Finding the right thickness of a film with (10-10) faces for a chosen ionisation energy in CdO (wurtzite)

At which thickness of a film with (10-10) faces does the ionisation energy of CdO (wurtzite) reach 5.898 eV, within 0.004 eV? Calculations with LDA in VASP 6.6.1 can answer this. Runs were possible at a fixed set of settings only. These were 6.2, 9.3, 12.4 and 15.5 Å.

A first calculation at 6.2 Å gives 6.216 eV.
With 12.4 Å, the value is 5.897 eV. This setting comes next because the first run, at one end of the range, gave a value that was too high. Only one side was left to try.
That is within the tolerance, and the search ends.